We determine the biaxial strain in the (0001) plane at which the mean nearest-neighbour distance of Ga4In4Se7S (P3m1) reaches 2.552 Å to within 0.001 Å, using SevenNet-l3i5+D3(BJ) calculations performed with SevenNet. In the present work, only the settings -1.5, -0.75, 0, +0.75 and +1.5 % were accessible to calculation.

We begin at +0.75 %, which gives 2.554 Å. The current value is too high. As stretching a crystal usually moves its atoms apart, the appropriate next setting is 0 %, for which the calculation returned 2.549 Å. With the target of 2.552 Å falling between the results for 0 % and +0.75 %, and no further setting available between them, the search ends without a result inside the tolerance. The nearest value, 2.554 Å, is obtained for +0.75 %. By linear interpolation, the target would correspond to approximately +0.45 %.